I search 14 crystals that contain ruthenium for a density of 5.7 g/cm³ ± 0.3 g/cm³, calculating one candidate after another with LDA in VASP.

For guidance, here is the mean atomic mass of each candidate, known beforehand.

| candidate | mean atomic mass (u) |
|---|---|
| TiAlRu2 (Heusler) | 69 |
| Al6NiRu (P-6m2) | 40 |
| Ru3Si2 (P-3m1) | 72 |
| Ru5Mo3 (R32) | 99 |
| La2InRuO6 (Fm-3m) | 59 |
| CoNiRuSi6 (Imm2) | 43 |
| NiPtRuSi6 (P3m1) | 58 |
| PtRu3 (Cu3Au type) | 125 |
| LaRu3SiGe (P6_3/mmc) | 90 |
| NiRu3Si8 (Pm-3m) | 49 |
| Ca2TiRuO6 (P4/mmm) | 33 |
| Al6Cu2Ru (I4/mmm) | 43 |
| Hf3Ru3BiP2 (P-6) | 123 |
| TiNbRu4 (F-43m) | 91 |

Among crystals that contain ruthenium, a higher mean atomic mass has mostly gone with a higher density in earlier results. This guides which candidate I try next.

1. First, Ru5Mo3: 11.7 g/cm³.
2. Above the target, so the next candidate should have a lower mean atomic mass. CoNiRuSi6, at 43 u, gives 5.4 g/cm³.

This crystal fits the requirement. Search complete.